### Finding the share of Ga replaced by Al that gives Ga4Te2SeS (P3m1) a target lattice parameter a

The goal is the share of Ga replaced by Al that brings the lattice parameter a of Ga4Te2SeS (P3m1) to 3.8550 Å, within 0.0020 Å. We calculate with PBE+D3(BJ) in VASP. The data set contains runs at 0, 25, 50, 75 and 100 % only.

At 75 %, the first calculation yields 3.8613 Å.

Too high, but one run leaves the direction unknown. We therefore run at 100 %, which yields 3.8561 Å. That matches the target of 3.8550 Å within the tolerance, and the search ends after two runs.